This section looks for the thickness of a film with (11-20) faces at which the electron affinity of YScInN3 (P3m1) is 2.67 eV, within 0.02 eV. All runs use r2SCAN in the unnamed code. The accessible settings are limited to 5, 6.7, 8.4 and 10.1 Å, and no intermediate values can be run.

A first run at 8.4 Å yields 2.57 eV.

A second run at 5 Å is needed, as the value is too low and one point does not show the direction. It gives 2.92 eV.

At 6.7 Å, chosen between 5 Å and 8.4 Å because the target lies between their results, the run gives 2.66 eV.

Here the result falls within the tolerance, which concludes the search.

Below, each run described above appears in the sequence in which it was performed.

| thickness (Å) | electron affinity (eV) |
|---|---|
| 8.4 | 2.57 |
| 5 | 2.92 |
| 6.7 | 2.66 |